## Searching crystals of space group P-62m for a wanted minimum direct gap

Our task is to find, among 9 crystals of space group P-62m, a crystal whose minimum direct gap is 2.001 eV, within 0.100 eV. We use HSE06 in VASP and calculate one candidate after another. The crystal structures themselves come from an earlier relaxation with r2SCAN, a separate method.

The table below lists the mean atomic mass of each candidate, which we already know.

| candidate | mean atomic mass (u) |
|---|---|
| CaCuAs | 59.52 |
| KS | 35.58 |
| NaS | 27.52 |
| Sr2H3NO6 | 24.02 |
| Ca2H3NO6 | 16.10 |
| CaAs | 57.50 |
| K5CuSe3 | 55.11 |
| Ba2H3NO6 | 32.31 |
| K5LiSe3 | 48.82 |

Earlier results tell us something useful about crystals of space group P-62m: when the mean atomic mass is higher, the minimum direct gap is mostly smaller. This guides which candidate we pick.

We begin with Sr2H3NO6, and the result is 5.227 eV.

Since the result is too high, the next candidate should have a higher mean atomic mass. We take K5CuSe3 (55.11 u) and get 1.639 eV.

A straight line through the last two results puts the target at a mean atomic mass of about 51.97 u. Of the crystals left, K5LiSe3 comes nearest, with 48.82 u, and it gives 2.246 eV.

This search ends without finding the crystal we wanted. According to the results so far and the rule we used to choose candidates, its mean atomic mass should lie between 48.82 u and 55.11 u. None of the untried candidates has a mean atomic mass in that range. Over all three runs, the closest result was the one for K5LiSe3, at 2.246 eV.